### Looking through crystals of space group P-6m2 for a target mean nearest-neighbour distance

Among 11 crystals of space group P-6m2, one with a mean nearest-neighbour distance of 2.84 Å, within 0.04 Å, is wanted. The calculations are done with LDA in SIESTA 5.4.2, candidate by candidate. We already have the mean atomic mass for all candidates, as listed below.

```
candidate  mean atomic mass (u)
HgPbSe2                  141.43
GaTlSeS                   96.28
AgGaS2                    60.43
NbW3S8                    75.08
CdAgN                     78.10
InBN2                     38.41
Sn2SbBr                  109.77
ScBN2                     20.95
AgAu2Sn                  155.13
LiCd7                     99.23
W5MoN6                    91.60
```

Earlier results for crystals of space group P-6m2 show that those with a higher mean atomic mass mostly have a larger mean nearest-neighbour distance. We use this to guide the choice of the next candidate.

A first calculation for NbW3S8 gives 2.41 Å.

The value lies below the target. We therefore choose a crystal with a higher mean atomic mass, namely Sn2SbBr (109.77 u), which gives 3.09 Å.

Drawing a straight line through the previous two points, the target should be near a mean atomic mass of 97.02 u. The nearest remaining candidate is GaTlSeS, at 96.28 u, which gives 2.51 Å.

From a linear estimate, a mean atomic mass of about 103.96 u should hit the target. Of the remaining crystals, LiCd7 is closest at 99.23 u, and its result is 2.93 Å.

After four runs, the search ends without a match. From the results so far and the rule that guided the search, the crystal we are looking for should have a mean atomic mass between 96.28 u and 99.23 u. However, none of the untried candidates falls in that range. The closest result was that of LiCd7, at 2.93 Å.